Goal: a mean nearest-neighbour distance of 1.9892 Å for MgZn4O5 (I-4m2), within 0.0010 Å, by adjusting the biaxial strain in the (100) plane. Calculations: SevenNet-0, SevenNet 0.13.0. I have -4.5, -3, -1.5 and 0 % to choose from when setting up runs, and nothing in between.

Starting at 0 %, I get 2.0005 Å. The result so far is too high. Since stretching a crystal usually moves its atoms apart, I moved to -3 %, which gives 1.9811 Å. The linear estimate from the last two points is about -1.7 %. I ran the closest available setting, -1.5 %, and got 1.9898 Å. This meets the target of 1.9892 Å within the tolerance, and I stopped after three runs.